Finding a crystal with a given density among crystals that contain bismuth

Here the question is which of 12 crystals that contain bismuth reaches a density of 7.090 g/cm³ within 0.030 g/cm³, answered by calculating one candidate at a time with PET-OMat-S+D3(BJ) in UPET 0.3.1. For each candidate, the known mean atomic mass is given in the following table.

| candidate | structure | mean atomic mass (u) |
|---|---|---|
| BiSbSe3 | Pnma | 114 |
| Bi4AsTe4Cl | C2/m | 146 |
| MnBi2Te4 | R-3m | 140 |
| Bi4TeSe5 | Cm | 136 |
| BiSbTe2 | P3m1 | 146 |
| SnBi2Sb2Te7 | P-3m1 | 139 |
| Bi2Sb4Te7Se2 | C2/m | 130 |
| BiSeBr | Pnma | 123 |
| Cs2BiAsO4 | C2 | 77 |
| Bi4Sb3AsTe6Se6 | Pm | 126 |
| BiI | C2/m | 168 |
| BiSb3Te6 | R-3m | 134 |

For crystals that contain bismuth, earlier results indicate that the density is mostly higher where the mean atomic mass is higher. This relation was used to choose candidates.

To begin, BiSbSe3 is taken, giving a density of 7.027 g/cm³. Since the value falls short, a candidate with a higher mean atomic mass comes next. That is BiSeBr (123 u), which gives 6.960 g/cm³. The result for BiSeBr moved away from the target, contrary to the rule of thumb, so the mean atomic mass is evidently not all that counts. Since the value is below the target, the next choice is Bi4Sb3AsTe6Se6, whose mean atomic mass is higher at 126 u. The result is 7.089 g/cm³. This matches 7.090 g/cm³ within the tolerance, and the search ends with this crystal.